Here the target is an electronic permittivity of 5.154 for Ba2TiSnO6 (Amm2), within 0.005, and the quantity we vary is the strain along [100] under uniaxial stress. Calculations are done with PBEsol in VASP. Keep in mind that calculations are available only at 0, +0.8, +1.6 and +2.4 %, so the answer has to be one of these settings.

Starting at 0 %, we find 5.116. A value that is too low at an extreme setting leaves only one direction open. Accordingly, +0.8 % was examined next, and it gave 5.144.

The last step went the right way but not far enough, so we go further, to +1.6 %. This gives 5.170. The search ends without a match. The neighbouring settings +0.8 % and +1.6 % give results on either side of 5.154, and both fall outside the tolerance. Of the two, +0.8 % comes closest, at 5.144. Interpolating linearly between them puts the target at about +1.11 %.

Below, the runs described above are listed in the order in which they were carried out.

| strain (%) | electronic relative permittivity |
|---|---|
| 0 | 5.116 |
| 0.8 | 5.144 |
| 1.6 | 5.170 |